This section determines the pressure at which the density of Li3SeS2 (P4/mmm) reaches 3.35 g/cm³, within 0.04 g/cm³. The answer is obtained from PBE calculations in VASP 6.6.1. The available runs are restricted to the settings 0, 5, 10, 15 and 20 GPa.

At 20 GPa, the first run yields 3.66 g/cm³. The last value was too high. Because pressure raises the density, the search continued at 10 GPa, where the value is 3.33 g/cm³. This meets the target within the tolerance, and the search is concluded.